Goal: the biaxial strain in the (0001) plane that brings the density of MgZn5O6 (R3) to 5.326 g/cm³, within 0.006 g/cm³. Each run is a calculation with rigid-ion Morse in LAMMPS. The calculations can be set up at -2, -1, 0, +1 and +2 %, and at no other settings.

The first run, at +2 %, gives 5.258 g/cm³. So far the result is too low. It is known that stretching a crystal usually lowers its density. That points to +1 % as the next setting, and it gives 5.264 g/cm³. Still short of the target in the same direction. The run at 0 % gives 5.289 g/cm³. The value changed the right way but not enough, so I go on to -1 %, which gives 5.325 g/cm³. The target of 5.326 g/cm³ is now met within the tolerance, so the search ends after four runs.